## Tuning the transverse strain of NaAlO2 (R-3m): a search over strain along [1-100] under uniaxial stress

This entry records a search for the strain along [1-100] under uniaxial stress that brings the transverse strain of NaAlO2 (R-3m) to 0.08 %, with a tolerance of 0.02 %. Each run uses PBE+D3 in CP2K. The settings open to calculation are limited to -1, -0.5, +0.5 and +1 %.

Starting at +0.5 %, the result is -0.09 %. At this stage the result is too low. It is known that a crystal that is stretched in one direction usually shrinks across it, so the search moved to -1 %, which gave 0.18 %. A straight line through the last two runs reaches the target at about -0.44 %. The nearest available setting is -0.5 %, which gives 0.09 %. The target is met at -0.5 %, where the value is 0.09 %. The search took three runs.